One candidate at a time, LDA calculations in GPAW give the minimum direct gap of 11 crystals that contain magnesium, until one reaches 3.45 eV within 0.10 eV. These calculations start from structures relaxed with another method, r2SCAN.

The mean atomic mass of each candidate is already known and is listed below.

| candidate | mean atomic mass (u) |
|---|---|
| MgGa2Se4 (I-42m) | 68.52 |
| MgHfN2 (R-3m) | 57.70 |
| MgPb2TeO6 (Fm-3m) | 66.23 |
| BaMgSO (Cmcm) | 52.42 |
| MgS (rock salt) | 28.18 |
| MgO (P4_2/mnm) | 20.15 |
| MgSb2O6 (P-42_1m) | 40.42 |
| MgHfAl2O6 (P4/mmm) | 35.28 |
| MgZn3C4N8 (R-3m) | 23.78 |
| Mg2Zn5CdO8 (Cm) | 38.49 |
| MgGe2O5 (P-1) | 31.20 |

Among crystals that contain magnesium, a higher mean atomic mass mostly goes with a smaller minimum direct gap, according to earlier results. This guides the choice of candidates.

The search starts with MgHfN2, which gives 2.25 eV. The result lies below the target. Next is Mg2Zn5CdO8, whose mean atomic mass of 38.49 u is lower, and the calculation gives 0.83 eV. The rule of thumb fails for Mg2Zn5CdO8, whose result is further from the target. Other factors besides mean atomic mass play a part, and the search continues. To raise the result, the search moves to a lower mean atomic mass, choosing MgO (20.15 u). Its result is 3.36 eV. The value meets the target 3.45 eV within the tolerance, so this crystal is the result of the search.